The question addressed here is which biaxial strain in the (001) plane brings the band gap of CaO (rock salt) to 3.53 eV, to within 0.01 eV, and it is answered by a series of WC calculations with SIESTA. Only the settings 0, +1, +2 and +3 % are admissible in the runs, which means that the search proceeds over these values alone.

We begin at +2 %, where the calculation yields 3.43 eV.

This value is too low, and since a single run does not show which way to go, a second run is made at +1 %. It gives 3.48 eV.

A straight line through the last two runs reaches the target at about 0.0 %. The nearest available setting is 0 %, and there the calculation gives 3.53 eV.

The result therefore agrees with the target of 3.53 eV within the tolerance, and no further runs are needed.